### Memo: which of the crystals that contain indium meets the wanted band gap

Goal: among 10 crystals that contain indium, find one with a band gap of 2.0 eV within 0.1 eV. The band gap is computed with SCAN in VASP for one candidate after another. I collected the formation energy of the candidates from earlier calculations in the following table.

| candidate | structure | formation energy (eV/atom) |
|---|---|---|
| InAgBi2 | P-6m2 | 0.087 |
| InNiBi | half-Heusler | −0.031 |
| InPt3 | Cu3Au type | −0.430 |
| ScAl2InO6 | Cm | −3.011 |
| In4BAsP4 | Imm2 | −0.085 |
| GaIn3P4 | P-43m | −0.345 |
| MgTi4InC2 | P-6m2 | −0.702 |
| InBSbN | R3m | 0.051 |
| YInN2 | R-3m | −0.984 |
| In6MoO12 | R-3 | −1.907 |

Earlier results for crystals that contain indium show that those with a higher formation energy mostly have a smaller band gap. This relation guides the choice among the candidates.

1. I began with GaIn3P4. Its band gap comes out as 1.1 eV.
2. Below the target, so next comes YInN2, whose formation energy is lower at −0.984 eV/atom. It gives 2.0 eV.

This is the crystal I was looking for, so the search ends here.